## How to screen crystals that contain fluorine for a target static permittivity

In this example, the question is which of 9 crystals that contain fluorine has a static permittivity of 17, within 1. We calculate the static permittivity for one candidate at a time, using r2SCAN in the unnamed code. Earlier calculations give the band gap of each candidate, listed in the table below.

| candidate | structure | band gap (eV) |
|---|---|---|
| RbZnF3 | cubic perovskite | 4.658 |
| NaBF4 | Cmcm | 9.113 |
| La2HSeSF | P3m1 | 2.317 |
| RbF | rock salt | 6.369 |
| Sr2Cu2SeSF2 | P4mm | 1.895 |
| CaF2 | P-62m | 7.855 |
| CaZrF6 | Fm-3m | 7.701 |
| LaH2F | P6/mmm | 2.800 |
| ScInF6 | R-3 | 6.910 |

For crystals that contain fluorine, earlier results show a common pattern: when the band gap is larger, the static permittivity is mostly lower. Let's use that to pick candidates.

First on the list is RbZnF3, which gives a static permittivity of 7. That falls short, so the next candidate is La2HSeSF, with a smaller band gap of 2.317 eV. Its result is 17. This crystal matches the target, which ends the search after two runs.